## Adjusting thickness of a hydrogen-capped film with (001) faces to reach a target band gap in Si (diamond)

The aim is to find the thickness of a hydrogen-capped film with (001) faces at which the band gap of Si (diamond) reaches 2.16 eV, within 0.10 eV, using GLLB-SC calculations in GPAW 26.7.0. Relaxation of the structures had been done with PBEsol before this step. For now, the runs are limited to the settings 4.1, 9.5, 14.9 and 20.4 Å.

The search begins at 20.4 Å, which gives 1.41 eV. Too low at the extreme setting means the remaining settings are all on one side. The next run uses 14.9 Å and returns 1.64 eV. Since the value moved the right way but fell short, 4.1 Å is tried next, with a result of 3.54 eV. Since 4.1 Å and 14.9 Å bracket the target, 9.5 Å is tried next and gives 2.15 eV. This lies within the tolerance, so the search ends here.

The table below lists every run described above, in the order in which it was made.

| thickness (Å) | band gap (eV) |
|---|---|
| 20.4 | 1.41 |
| 14.9 | 1.64 |
| 4.1 | 3.54 |
| 9.5 | 2.15 |